For LiNbS2 (P6_3/mmc), which strain along [0001] under uniaxial stress gives a maximum zone-centre phonon frequency without LO shift of 472.84 cm⁻¹, within 0.60 cm⁻¹? Each run is a PBEsol calculation in GPAW 26.7.0. The calculations can be done at -1.5, -1, -0.5 and 0 % and at no other setting.

Start at 0 %. Result: 469.02 cm⁻¹.

A value that is too low at an end setting leaves one direction open. The search takes that direction. −1 % gives 477.23 cm⁻¹.

From the last two runs, a straight line puts the target at about −0.47 %. At −0.5 % the value is 473.07 cm⁻¹.

That meets the tolerance, and the search stops after three runs.